### Adjusting strain along [0001] under uniaxial stress to reach a set mean nearest-neighbour distance in AlAg (WC type)

At which strain along [0001] under uniaxial stress would the mean nearest-neighbour distance of AlAg (WC type) come to 2.7702 Å, within 0.0020 Å? This was determined by PBEsol calculations in SIESTA. The set of settings at which runs could be made was restricted to 0, +0.8, +1.6 and +2.4 %.

The first run, at +1.6 %, gave 2.7912 Å. The current value was too high, and stretching a crystal usually moves its atoms apart. Accordingly, 0 % was chosen as the next setting. Its run gave 2.7690 Å. This value was accepted as within the tolerance, which ended the search. Between the runs made, the value of exactly 2.7702 Å corresponded to about +0.086 %.